**Finding the pressure that gives Ga4Cl7 (R-3m) a desired effective hole mass**

For Ga4Cl7 (R-3m), the pressure is sought at which its effective hole mass comes to 1.997 mₑ, within 0.060 mₑ, by means of PBEsol calculations performed with VASP 6.6.1. Calculations are available only at 0, 2, 4 and 6 GPa, so the answer can be given only in terms of these settings.

The first run, at 0 GPa, gives 2.609 mₑ. The opening run used a setting at the limit of the range, and its value turned out to be too high. This left only one side of the range open, so the search moved on to 4 GPa, where the value was 1.644 mₑ. Drawing a straight line through the two most recent runs places the target at roughly 2.5 GPa, so the next run is made at the nearest available setting, 2 GPa, and gives 1.992 mₑ. No further calculation is required, as this result already lies within the tolerance.